The task is to find the pressure at which BaCaHf2O6 (I-42m) has a lattice parameter c of 8.252 Å. A deviation of 0.002 Å is allowed. Each run is a calculation with PBEsol, done in the unnamed code. The runs can be done at 0, 1.5, 3 and 4.5 GPa. No other settings are possible.

We start at 0 GPa. The result is 8.298 Å. We have a value that is too high. It is known that pressure usually shortens the lattice parameters. This points to 1.5 GPa as the next setting. That run gives 8.282 Å. A linear estimate from the last two runs gives about 4.3 GPa. The nearest available setting is 4.5 GPa. There we get 8.251 Å. This value is close enough to the target of 8.252 Å. The search stops here.